This section determines the shear strain between [001] and [110] at which the maximum zone-centre phonon frequency without LO shift of IrRu (P4/mmm) reaches 166.7 cm⁻¹, within 0.7 cm⁻¹, using revPBE calculations in SIESTA. Runs can be carried out at 0, +0.75, +1.5 and +2.25 %, and at no other setting.

Starting at 0 %, the calculation returns 159.8 cm⁻¹. The value from the first run, made at the end of the available range, is too low. The search accordingly moves to the settings that remain on one side, beginning with +1.5 %, which gives 166.3 cm⁻¹. The result therefore matches the target of 166.7 cm⁻¹ within the tolerance, and no further runs are needed.